Question: at which thickness of a film with (100) faces does the electron affinity of GaAlP2 (P-4m2) reach 4.813 eV, within 0.005 eV? Answered by calculations with LDA in VASP. Given: calculations can be carried out at 5.8, 9.6, 13.4 and 17.3 Å and at no intermediate or further setting.

Starting at 9.6 Å: 4.828 eV. The result exceeds the target. To find the direction, a second run is made at 13.4 Å, giving 4.815 eV. This is within the tolerance, and the search ends.